We search 13 crystals that contain niobium for one with a maximum zone-centre phonon frequency without LO shift of 767.92 cm⁻¹ (to within 20.00 cm⁻¹), calculating candidates one by one with MACE-MPA-0 in MACE 0.3.16. Each candidate's mean atomic mass is already available, as shown below.

| candidate | structure | mean atomic mass (u) |
|---|---|---|
| Nb3VC2 | P3m1 | 58.9 |
| Na2TaNbO6 | Cm | 41.6 |
| ScNbO4 | Pmc2_1 | 33.6 |
| Sr3Ti2NbO9 | P4/mmm | 39.7 |
| Nb2AsP | P-6m2 | 72.9 |
| NbGaO4 | P2_1/c | 37.8 |
| Ti2NbVO8 | Cmm2 | 30.6 |
| TiNb2Mo5 | Cm | 89.2 |
| NbGaO4 | Pmc2_1 | 37.8 |
| Nb7MoN8 | Pmm2 | 53.6 |
| NbMo7 | C2/m | 95.6 |
| Ti2NbRu3 | P4/mmm | 82.0 |
| ScNbO2 | R-3m | 42.5 |

We are guided by a trend from earlier results for crystals that contain niobium: a higher mean atomic mass mostly comes with a lower maximum zone-centre phonon frequency without LO shift.

We start with TiNb2Mo5, which gives 264.42 cm⁻¹.

Since the value falls short, we try NbGaO4 (P2_1/c), whose mean atomic mass is lower at 37.8 u. It gives 723.88 cm⁻¹.

The last two results point, on a straight line, to a mean atomic mass of about 32.9 u. The nearest remaining crystal is ScNbO4, with 33.6 u, giving 706.15 cm⁻¹.

For ScNbO4, the value went the wrong way despite its mean atomic mass, which shows that other factors matter too. The search goes on. Since the value falls short, we try Ti2NbVO8, whose mean atomic mass is lower at 30.6 u. It gives 762.58 cm⁻¹.

This crystal is the one we were looking for, and the search ends here after four runs.